# Biaxial strain in the (0001) plane as a handle on the strain normal to the plane of AlAg (WC type)

For AlAg (WC type), we want the biaxial strain in the (0001) plane that gives a strain normal to the plane of −0.72 % within 0.20 %. Calculations with LDA in VASP 6.6.1 settle this. Only the settings -1.6, -0.8, +0.8 and +1.6 % are available for runs.

The search begins with a run at −1.6 %, which gives 1.54 %.
Our value is too high. It is known that a crystal that is stretched in a plane usually gets thinner across it. Following that, we try −0.8 % and obtain 0.66 %.
A straight line through the two latest results hits the target at about +0.45 %. The closest setting is +0.8 %, with a result of −0.81 %.
This is within the tolerance, so the search ends here.